The question is which of 14 crystals of space group P-4m2 has an effective electron mass of 0.16 mₑ, within 0.01 mₑ. The effective electron mass was calculated for one candidate at a time, with WC in FLEUR. These values refer to structures relaxed beforehand with PBEsol. Earlier calculations provide the minimum direct gap for every candidate, as shown in the following table.

<table>
<tr><th>candidate</th><th>minimum direct gap (eV)</th></tr>
<tr><td>InBN2</td><td>0.77</td></tr>
<tr><td>Al2AsP</td><td>1.34</td></tr>
<tr><td>Ga2AsP</td><td>1.00</td></tr>
<tr><td>Al2SbAs</td><td>0.64</td></tr>
<tr><td>ZrGeO4</td><td>1.07</td></tr>
<tr><td>MgHgS2</td><td>1.05</td></tr>
<tr><td>InAlSb2</td><td>0.45</td></tr>
<tr><td>Cd2SeS</td><td>0.65</td></tr>
<tr><td>Cd2TeSe</td><td>0.39</td></tr>
<tr><td>MgZnSe2</td><td>1.71</td></tr>
<tr><td>ScInN2</td><td>1.93</td></tr>
<tr><td>ZrSnC2</td><td>0.56</td></tr>
<tr><td>NaLiHgTe2</td><td>0.32</td></tr>
<tr><td>YGaN2</td><td>1.73</td></tr>
</table>

The choice of the next candidate is guided by earlier results for crystals of space group P-4m2, in which a larger minimum direct gap mostly coincided with a larger effective electron mass.

The first candidate is InAlSb2, with a calculated effective electron mass of 0.03 mₑ. Too low, so ZrGeO4 was next, as its minimum direct gap of 1.07 eV is larger. The result was 0.26 mₑ. A linear estimate from the last two results points to a minimum direct gap near 0.80 eV. The closest remaining candidate is InBN2, at 0.77 eV, which gives 0.16 mₑ. The result agrees with 0.16 mₑ, which identifies this crystal as the one sought.